The question is at which thickness of a film with (11-20) faces the minimum direct gap of GaN (wurtzite) reaches 3.297 eV, within 0.030 eV. This is answered by calculations with PBE0@PBE in GPAW. The structures used were not relaxed with the present method but had been relaxed earlier with PBEsol. Only a fixed set of settings can be used for the runs, namely 4.8, 8, 11.1 and 14.3 Å.

At 8 Å, a value of 3.717 eV is obtained. Because the value lies above the target and the direction is unknown after one run, a run at 4.8 Å followed. It gives 3.280 eV. That lies within the tolerance, and no further runs were needed.